# Tuning the volume per atom of V2W3N5 (P-6m2) by strain along [0001] under uniaxial stress

I want to find the strain along [0001] under uniaxial stress at which V2W3N5 (P-6m2) has a volume per atom of 9.79 Å³, within 0.01 Å³. For this, I run PBE calculations in VASP 6.6.1. The set of settings I can compute is fixed to -1.2, 0, +1.2 and +2.4 %, and no other setting can be checked.

My first calculation is at 0 %, with a result of 9.72 Å³. The last run left the value too low. Given that stretching a crystal usually gives it more volume, the next setting should be +2.4 %. With it I get 9.85 Å³. I estimate the target at about +1.3 % with a straight line through the previous two runs. Running at +1.2 %, the nearest setting, I obtain 9.79 Å³. This is within the tolerance, so I stop here.